# Search over biaxial strain in the (001) plane for a target mean nearest-neighbour distance in CdZnS2 (P-4m2)

For CdZnS2 (P-4m2), we vary the biaxial strain in the (001) plane until the mean nearest-neighbour distance matches 2.3853 Å within 0.0005 Å. All runs use PBEsol in VASP. The available settings are limited to -0.5, 0, +0.5 and +1 %.

A first run at +1 % gives a value of 2.3884 Å. The current value is too high. Since stretching a crystal usually moves its atoms apart, the next run uses 0 % and gives 2.3823 Å. From a straight line through the two most recent runs, the target lies at roughly +0.49 %. At +0.5 %, the closest available setting, we find 2.3854 Å. The search ends at +0.5 %, which gives 2.3854 Å and thus meets the target.